This search fixes the biaxial strain in its plane for which AuBr (single layer) reaches a band gap of 2.468 eV, give or take 0.008 eV. Calculations: r2SCAN, VASP. The only settings we can calculate are -1, 0, +1 and +2 %.

We start at 0 % and get 2.413 eV.

Too low so far, and the direction is unclear from a single run. We add a run at +1 %: 2.468 eV.

This meets the target of 2.468 eV, so no further runs are needed.